Finding a target maximum zone-centre phonon frequency without LO shift for NiPt (P4/mmm) by varying the pressure

We want to find the pressure at which NiPt (P4/mmm) has a maximum zone-centre phonon frequency without LO shift of 294.09 cm⁻¹, allowing 2.00 cm⁻¹ either way. Each run is a calculation with PBEsol in VASP. Runs are available at 0, 4, 8 and 16 GPa and at no other settings.

A first calculation at 0 GPa yields 258.41 cm⁻¹.

The value from the first run, made at the end of the range, is too low. The remaining settings all lie on one side, so 4 GPa comes next. It yields 268.22 cm⁻¹.

The straight line through our last two points crosses the target near 14.5 GPa. Running at 16 GPa, the closest setting, gives 294.55 cm⁻¹.

This result is close enough to the target, so the search stops after three runs.